# Which strain along [001] under uniaxial stress yields the wanted mean nearest-neighbour distance for MnFePdPt (P4mm)

At what strain along [001] under uniaxial stress does MnFePdPt (P4mm) have a mean nearest-neighbour distance of 2.6474 Å, within 0.0010 Å? PBEsol runs in VASP are used to find out. Runs are possible only at -0.75, 0, +0.75 and +1.5 %.

A first calculation at 0 % returns 2.6391 Å.

Current value: too low. It is known that stretching a crystal usually moves its atoms apart. Accordingly, +1.5 % comes next and gives 2.6494 Å.

Between 0 % and +1.5 % the value crosses the target. A run at +0.75 %, which lies between, gives 2.6443 Å.

With +0.75 % and +1.5 % adjacent and the target of 2.6474 Å between their results, the search can go no further. Each misses the tolerance. The closer one is +1.5 %, giving 2.6494 Å. A line through both results meets the target at about +1.21 %.